Adjustment of the band gap of MoTe2 (P6_3/mmc) by variation of the number of layers

Sought is the number of layers at which MoTe2 (P6_3/mmc) has a band gap of 1.10 eV (within 0.01 eV). Calculations with vdW-DF-cx in SIESTA 5.4.2 are used for this. The calculations were done on structures that had previously been relaxed with rev-vdW-DF2. No settings other than 1, 2, 3 and 4 layers are accessible for the runs.

At 4 layers, a value of 0.82 eV is found in the first run. Too low a value was returned by the first run, made at an extreme setting. This left settings on a single side, of which 3 layers was taken next. It gave 0.88 eV. The last step went the right way but not far enough, so 2 layers is tried next. It gives 1.00 eV. Since the last step was in the right direction but too small, 1 layer is calculated next, yielding 1.10 eV. With this, the target of 1.10 eV is met within the tolerance, and the search is ended.